BaPd2Sb2 (P4/mmm): finding the biaxial strain in the (001) plane for a given in-plane stress

For BaPd2Sb2 (P4/mmm), which biaxial strain in the (001) plane gives an in-plane stress of 1.03 GPa, within 0.20 GPa? Each run is a PBEsol calculation in CP2K. The calculations can be done at -2, -1, +1 and +2 % and at no other setting.

The first run is at -1 %. It gives -1.03 GPa. Because more stretching needs more tensile stress and the current value is too low, the next setting to try is +1 %. This yields 1.06 GPa. This lies within the tolerance. The search ends. Interpolation between the runs puts exactly 1.03 GPa at about +0.97 %.